The strain along [001] under uniaxial stress at which the volume per atom of NiPdGe2 (Pmn2_1) reaches 15.205 Å³, within 0.008 Å³, is sought. It is determined by calculations with MACE-MPA-0 in MACE 0.3.16. No settings other than 0, +1.5, +3 and +4.5 % are available for runs.

The search is begun at 0 %, where 15.155 Å³ is found. A value that is too low has been obtained up to this point. Given that stretching a crystal usually gives it more volume, the next run is made at +1.5 %. The result is 15.206 Å³. Agreement with the target within the tolerance is reached, and the search is closed, two runs having been made.